Which of the crystals of space group P6_3/mmc comes closest to the wanted mean nearest-neighbour distance

The question here is which of 10 crystals of space group P6_3/mmc has a mean nearest-neighbour distance of 2.216 Å, within 0.020 Å, where the mean nearest-neighbour distance is calculated with PBE+D3(BJ) in GPAW 26.7.0 one candidate at a time. Each candidate's mean atomic mass is known in advance, as shown in the following table.

| candidate | mean atomic mass (u) |
|---|---|
| NbO2 | 42 |
| GaTe | 99 |
| ZrSe2 | 83 |
| InS | 73 |
| LiO | 11 |
| InSe | 97 |
| RuS2 | 55 |
| PdS2 | 57 |
| GaAgO2 | 52 |
| HfS2 | 81 |

Since earlier results for crystals of space group P6_3/mmc show that those with a higher mean atomic mass mostly have a larger mean nearest-neighbour distance, we let the mean atomic mass guide which candidate comes next.

Starting with ZrSe2, the mean nearest-neighbour distance is 2.700 Å.

Because the result is too high, we choose GaAgO2 next, whose mean atomic mass of 52 u is lower. Its value is 2.042 Å.

From a straight line through the previous two points, the target should correspond to a mean atomic mass near 60 u. PdS2, with 57 u, is the closest candidate left and comes out at 2.228 Å.

With this result the search is complete, as this crystal is the one we set out to find.